Biaxial strain in the (100) plane as a control on the density of states near the Fermi level of WMoN2 (Pmc2_1)

At which biaxial strain in the (100) plane does the density of states near the Fermi level of WMoN2 (Pmc2_1) come to 0.42 states/eV per atom, within 0.01 states/eV per atom? Calculations with r2SCAN in VASP 6.6.1 are used to answer this. Runs are possible at -3, -1.5, 0, +1.5 and +3 % only, so the answer has to be one of these settings.

At 0 %, the first run yields 0.35 states/eV per atom.

This is too low, and one run does not show which way to go, so a second run is made at +1.5 %. It gives 0.37 states/eV per atom.

That step was in the right direction yet too small. Going further, to +3 %, gives 0.42 states/eV per atom.

With this value inside the tolerance, the search stops after three runs.